### Pressure and the mean nearest-neighbour distance of GeBiSbTe4 (I-4m2)

The aim is to find the pressure at which GeBiSbTe4 (I-4m2) has a mean nearest-neighbour distance of 2.998 Å within 0.003 Å, using PBE calculations in the unnamed code. Runs are available only at 0, 0.5, 1 and 2 GPa.

A first calculation at 0 GPa yields 3.050 Å. The result so far is too high. Since pressure usually brings the atoms closer together, the next run uses 1 GPa, which gives 3.022 Å.

From the last two runs, a straight line places the target at roughly 1.86 GPa, so the nearest available setting, 2 GPa, is run next and gives 2.997 Å. This is within the tolerance, and the search ends.